I want the biaxial strain in the (0001) plane that brings the maximum atomic spin moment of CoIr (R-3m) to 1.342 μB, within 0.006 μB, and I find it through PW91 calculations in VASP. I took the structures from an earlier relaxation with PBE. The available settings are -2.25, -1.5, -0.75 and 0 %. I cannot run the calculation at any other value.

My first run is at 0 % and gives 1.358 μB. Because the first run, at the end of the range, gave a value that was too high, I could only move in one direction. I chose -0.75 % and obtained 1.328 μB. This search found no setting within the tolerance. The target, 1.342 μB, lies between the results of the neighbours -0.75 % and 0 %. I keep -0.75 % as the closest, with 1.328 μB, and a linear estimate between the two gives about -0.40 %.